We look for the biaxial strain in the (0001) plane at which LiF (wurtzite) has a minimum direct gap of 7.44 eV, within 0.02 eV, and run WC calculations in Quantum ESPRESSO 7.5 to find it. For this question, the data set offers runs at -2, -1, 0, +1 and +2 % and nowhere else.

We start at −1 % and obtain 7.67 eV. Since the value is too high and one run gives no direction, the next run goes to −2 %. It returns 7.76 eV.

A straight line through the two latest runs hits the target at roughly +1.6 %. At +2 %, the nearest available setting, the result is 7.43 eV. This lies within the tolerance, so the search stops.